# A density target and a screen of crystals that contain lithium

Among 11 crystals that contain lithium, which one reaches a density of 2.340 g/cm³, within 0.100 g/cm³? Candidates are calculated one by one with PBE in GPAW 26.7.0. Below is the mean atomic mass of each candidate, which is known in advance.

```
candidate              mean atomic mass (u)
LiAg2 (cubic Laves)                      74
LiScSn (half-Heusler)                    57
NaLi2ZrCuSe4 (P-42m)                     56
NaLiTe2 (P6_3/mmc)                       71
LiCd2 (P6/mmm)                           77
Li2MgSb (P6_3/mmc)                       40
Li4GaBSb2 (R-3m)                         44
Li8Te3O (Pm-3m)                          38
Li3Ge (Fm-3m)                            23
SrCaLi2H6 (P4/mmm)                       15
Li4Zn4AsP3 (P-43m)                       38
```

Earlier results for crystals that contain lithium show that those with a higher mean atomic mass mostly have a higher density, which helps guide the choice.

First up is NaLiTe2, which gives 3.982 g/cm³. Too high. Moving to a lower mean atomic mass, the next candidate is Li4GaBSb2 at 44 u, giving 4.213 g/cm³. Against expectation, Li4GaBSb2 lands further from the target, which shows that mean atomic mass isn't the only factor. Since the result is above the target, I picked SrCaLi2H6, with a lower mean atomic mass of 15 u, and got 2.372 g/cm³. This crystal matches 2.340 g/cm³ within tolerance, which ends the search.